We looked for the pressure that brings the density of GeSn (zinc blende) to 5.603 g/cm³ (tolerance 0.030 g/cm³), calculating with PBE in the unnamed code. Only 0, 1.5, 3, 4.5 and 6 GPa can be used as settings for the runs.

At 0 GPa the result is 5.290 g/cm³. Because pressure raises the density, a result that is too low calls for a move towards 3 GPa. That run gives 5.606 g/cm³. That meets the tolerance, and the search finishes after two runs. By interpolation, the value 5.603 g/cm³ itself lies at about 2.97 GPa.